This brief records a search among 8 crystals of space group Im-3 that contain oxygen for a formation energy of -1.423 eV/atom (tolerance 0.050 eV/atom). Each candidate is calculated in turn with GPAW at the PBE level. The table below gives the known mean atomic mass for every candidate.

\begin{tabular}{lr}
\hline
candidate & mean atomic mass (u) \\
\hline
CaV4Mn3O12 & 30.0 \\
MgV4Mn3O12 & 29.2 \\
CaCu3Sn4O12 & 44.9 \\
CaCu3Pt4O12 & 60.2 \\
SrV4Mn3O12 & 32.4 \\
CaCu3Os4O12 & 59.2 \\
V4Mn3PbO12 & 38.4 \\
CaCu3Ru4O12 & 41.3 \\
\hline
\end{tabular}

Among crystals of space group Im-3 that contain oxygen, a higher mean atomic mass has in earlier results mostly gone together with a higher formation energy. The search makes use of this tendency. The search starts with CaCu3Os4O12, and the result is -0.981 eV/atom. Since the value exceeds the target, the next candidate has a lower mean atomic mass. This is CaCu3Sn4O12 (44.9 u), which yields -1.404 eV/atom. With this result inside the tolerance, the crystal is identified and the search stops.